Which share of Ga replaced by In brings the volume per atom of Ga2TeS2 (I4_1md) to 29.54 Å³, within 0.30 Å³? optPBE-vdW calculations in VASP give the answer. We can run at 0, 25, 50, 75 and 100 % only.

The search starts at 100 %, which gives 32.69 Å³. Because the first run already sits at the end of the available range and its result is too high, the search continues on the one remaining side with 50 %, which yields 29.71 Å³. The target, 29.54 Å³, is reached within tolerance, so the search ends here after two runs.